**Finding the number of layers at which ZrS2 (CdI2 type) reaches a set minimum direct gap**

Calculations with RPBE in SIESTA determine at which number of layers the minimum direct gap of ZrS2 (CdI2 type) reaches 1.659 eV, to within 0.004 eV. Before these calculations, all structures had been relaxed with PBE+D3(BJ). The accessible settings are limited to 1, 2, 3 and 4 layers.

A first calculation at 3 layers returns 1.643 eV.

Below the target, and with one run the way to go is unclear. The run at 2 layers gives 1.658 eV. The value falls within the tolerance, and no further runs are needed.